The aim is to identify, among 8 crystals of space group I4/mmm that contain palladium, one whose linear thermal expansion coefficient at 300 K equals 11 ×10⁻⁶/K within 1 ×10⁻⁶/K. Each candidate is calculated separately in VASP 6.6.1 using PBEsol. The Debye temperature of each candidate is known from earlier calculations and is listed below.

```
candidate  elastic Debye temperature (K)
BePd2                              398.8
SrPd2P2                            366.8
YPd2Si2                            373.7
NbPd3                              392.1
BaPd2P2                            331.9
TlPd3                              247.2
CaPd2P2                            376.4
CaPd2Ge2                           258.3
```

Among crystals of space group I4/mmm that contain palladium, earlier results indicate that a higher Debye temperature mostly goes with a smaller linear thermal expansion coefficient at 300 K. The choice of candidates follows this trend.

BaPd2P2 is taken as the starting candidate, and its linear thermal expansion coefficient at 300 K is found to be 19 ×10⁻⁶/K. That is too high, so the next candidate has a higher Debye temperature: BePd2, at 398.8 K. It gives 11 ×10⁻⁶/K. The result is within the tolerance, and the search ends with this crystal.